## Tuning the in-plane stress of SiSnC2 (P3m1) by biaxial strain in the (0001) plane

The aim is to find the biaxial strain in the (0001) plane at which SiSnC2 (P3m1) has an in-plane stress of 8.12 GPa to within 0.90 GPa. Each run is a PBE calculation in GPAW 26.7.0. The accessible settings are limited to -2.4, -1.2, +1.2 and +2.4 %.

A first calculation at -1.2 % returns -5.05 GPa.
The current value is too low. It is known that more stretching needs more tensile stress. Accordingly, +1.2 % comes next and yields 4.27 GPa.
A straight line through the last two runs reaches the target at about +2.2 %. The nearest available setting is +2.4 %, which gives 8.24 GPa.
That matches the target of 8.12 GPa within the tolerance, and the search stops here.